A crystal with a density of 9.8 g/cm³ within 0.2 g/cm³ is sought among 9 crystals that contain platinum. The calculations, performed one candidate at a time, employ PBEsol in VASP 6.6.1. The candidates and their known mean atomic mass are listed as follows.

| candidate | structure | mean atomic mass (u) |
|---|---|---|
| Fe3PtB4 | Imm2 | 50.73 |
| Al6Ni4CuPt | Pm | 54.61 |
| Pt8SiGe3 | I4/mmm | 150.55 |
| ZnPt | CsCl type | 130.23 |
| InAuPtSn | P3m1 | 156.40 |
| CaMgPt6O8 | Pm-3 | 85.18 |
| ZnAlPdPt5 | I2_12_12_1 | 146.77 |
| PtPb4 | P4/nbm | 204.78 |
| NiPt3Si4 | R3 | 94.53 |

As earlier results for crystals that contain platinum show, candidates whose mean atomic mass is higher usually have a density that is higher as well. The search is steered by this trend. The search starts with ZnPt, which gives 15.5 g/cm³. The result being too high, the search proceeds to Fe3PtB4, whose mean atomic mass of 50.73 u is lower. It returns 9.9 g/cm³. Its result meets the target of 9.8 g/cm³, so this is the crystal that was looked for.